# Locating the biaxial strain in the (001) plane at which Ca3PbF8 (Pm-3m) reaches the wanted mean nearest-neighbour distance

This search fixes the biaxial strain in the (001) plane for which Ca3PbF8 (Pm-3m) reaches a mean nearest-neighbour distance of 2.390 Å, give or take 0.002 Å. Calculations: r2SCAN, the unnamed code. We can run the calculations only at -0.8, 0, +0.8 and +1.6 %.

First run at 0 %: 2.393 Å. We know that stretching a crystal usually moves its atoms apart. With the value too high, the next setting is -0.8 %, and it returns 2.384 Å. No setting meets the target. The neighbouring settings -0.8 % and 0 % bracket 2.390 Å, yet both miss the tolerance. 0 % comes closest at 2.393 Å, and linear interpolation puts the target near -0.27 %.